**Searching crystals of three elements for a target longitudinal speed of sound**

We searched 16 crystals of three elements for a longitudinal speed of sound of 4.63 km/s (tolerance 0.20 km/s), calculating one candidate after another with PBEsol in VASP. The table gives the volume per atom of each candidate, taken from earlier calculations.

| candidate | volume per atom (Å³) |
|---|---|
| KCuTe (P6_3/mmc) | 28.0 |
| Ag2AuPd (Pmm2) | 16.1 |
| GaW3C (Pm-3m) | 14.0 |
| V3CN2 (Amm2) | 9.2 |
| TaNbW2 (Pmmm) | 16.5 |
| K2ICl (P4/mmm) | 37.7 |
| Al3Sb2As (P3m1) | 27.1 |
| Mg3SbAs (Cmme) | 25.9 |
| LiInSn (half-Heusler) | 24.8 |
| Sn3PbF8 (Pm-3m) | 16.4 |
| SrHF (P4/nmm) | 16.1 |
| GaAl3N4 (Pm) | 10.7 |
| Mg2H3F (Imma) | 10.3 |
| Mg4ZnO5 (C2/m) | 9.4 |
| Ta3NbP4 (C2) | 15.5 |
| LuInCu2 (Heusler) | 16.8 |

The choice is guided by earlier results for crystals of three elements: in these, a larger volume per atom usually comes with a lower longitudinal speed of sound. The search starts with LiInSn, giving 3.61 km/s. Since the value falls short, we chose LuInCu2, with a smaller volume per atom of 16.8 Å³, and obtained 4.02 km/s. The result is below the target, so we moved to GaW3C, whose volume per atom is smaller at 14.0 Å³. It gives 5.36 km/s. A straight line through the last two results puts the target at a volume per atom of about 15.5 Å³. Of those left, Ta3NbP4 comes nearest (15.5 Å³), and it gives 6.13 km/s. With Ta3NbP4 the result drifted away from the target, against expectation from the volume per atom. So the volume per atom is not all that counts, and we went on. To lower the result, the next crystal has a larger volume per atom: TaNbW2, 16.5 Å³, giving 4.77 km/s. This is the crystal sought, so the search ends here.